## Controlling the net spin moment per atom of Mn3Co2Ni7 (P2/m) through the share of Mn replaced by Fe

We searched for the share of Mn replaced by Fe that brought the net spin moment per atom of Mn3Co2Ni7 (P2/m) to 1.541 μB, within 0.009 μB, using r2SCAN calculations performed with VASP. The grid of settings comprised 0, 33.3, 66.7 and 100 % only.

The initial setting was 66.7 %, giving 1.456 μB. The value was too low. To establish which way to proceed, a second run was carried out at 100 %, with the result 1.437 μB.

Since the previous step went the wrong way, a run at 33.3 %, on the opposite side, was carried out. It yielded 1.535 μB. The result met the target of 1.541 μB within the tolerance, so no further runs were made.